This brief records a search for the biaxial strain in the (0001) plane that brings the volume per atom of AlInP2 (R3m) to 23.4 Å³, to within 0.1 Å³, using GFN1-xTB as implemented in tblite. Results can be obtained at -3.6, -2.4, -1.2 and 0 %. Intermediate or additional settings are not available.

At 0 %, the initial calculation yields 23.8 Å³.

At this stage the result is too high. It is known that stretching a crystal usually gives it more volume. The search therefore moves to -1.2 %, where the value is 23.4 Å³.

The value is sufficiently close to the target of 23.4 Å³, and the search is complete after two runs.